Finding the number of layers at which PtS2 (CdI2 type) reaches a wanted band gap

This search targets a band gap of 0.466 eV (within 0.060 eV) for PtS2 (CdI2 type), varying the number of layers. All runs use rVV10 in Quantum ESPRESSO. We used structures previously relaxed at the PBE+D3(BJ) level. Runs can be performed at 1, 2, 3 and 4 layers, but not at any intermediate setting.

The first calculation, at 2 layers, yields 0.778 eV. That is above the target. A second run, at 1 layer, gives 1.801 eV and shows the direction. The last step went the wrong way, so we try 3 layers, on the other side, which gives 0.574 eV. We moved in the right direction but fell short, and try 4 layers next. It gives 0.427 eV. This is within the tolerance, so the search ends here after four runs.

For reference, all of these runs are collected below in the order they were carried out.

```
layers  band gap (eV)
2               0.778
1               1.801
3               0.574
4               0.427
```